Question: which of 10 crystals with the cubic perovskite structure has a band gap of 3.2 eV, within 0.1 eV? We calculate the band gap with PBE in SIESTA, one candidate at a time.

Known mean nearest-neighbour distances of the candidates, from earlier calculations:

```
candidate  mean nearest-neighbour distance (Å)
BaRuO3                                  2.1943
TaAgO3                                  2.1631
TiGaO3                                  2.0994
LiNbO3                                  2.1451
SrNbO3                                  2.2018
NaNbO3                                  2.1554
BaMnO3                                  2.1426
AgMoO3                                  2.1282
CsSrF3                                  2.6065
KNbO3                                   2.1817
```

The choice is guided by earlier results for crystals with the cubic perovskite structure, in which a larger mean nearest-neighbour distance mostly meant a larger band gap.

First candidate: BaRuO3. Its band gap comes out at 0.0 eV. The value falls short. A larger mean nearest-neighbour distance should help, so CsSrF3, at 2.6065 Å. It gives 6.2 eV. Too high, so we go to a smaller mean nearest-neighbour distance: SrNbO3 (2.2018 Å), which gives 0.0 eV. So this is where the search stops. Going by the results so far and the rule we used to pick candidates, the crystal we want should have a mean nearest-neighbour distance between 2.2018 Å and 2.6065 Å. None of the untried candidates falls in that range. The closest we got was CsSrF3's, at 6.2 eV.